For HfWSi2O8 (Imm2), I searched for the biaxial strain in the (001) plane that gives a minimum direct gap of 1.21 eV within 0.01 eV, using calculations with GLLB-SC in GPAW. All structures were taken from an earlier relaxation with r2SCAN. My calculations are limited to the settings -1, 0, +1 and +2 %.

I started at −1 % and got 1.50 eV.

I began with the extreme setting, but the value it gave was too high. All remaining settings lay on one side of it. With 0 % I obtained 1.41 eV.

I drew a straight line through my last two results, which crosses the target near +2.2 %. The nearest setting available was +2 %, giving 1.22 eV.

The result is within the tolerance, which ended the search after three runs.